### Pressure and the lattice parameter a of NdFeO3 (cubic perovskite)

In this example, runs with PBEsol in VASP are made at different settings of pressure until the lattice parameter a of NdFeO3 (cubic perovskite) lies within 0.005 Å of 3.685 Å. For this question, the available settings are 0, 5, 10, 15 and 20 GPa only.

A first calculation at 0 GPa gives 3.767 Å. The current value is too high, and pressure usually shortens the lattice parameters. Accordingly, 5 GPa is chosen next. It gives 3.738 Å. A linear estimate gives about 14.1 GPa. The next run uses the nearest available setting, 15 GPa, and yields 3.686 Å. The target is reached within the tolerance after three runs, and the search ends here.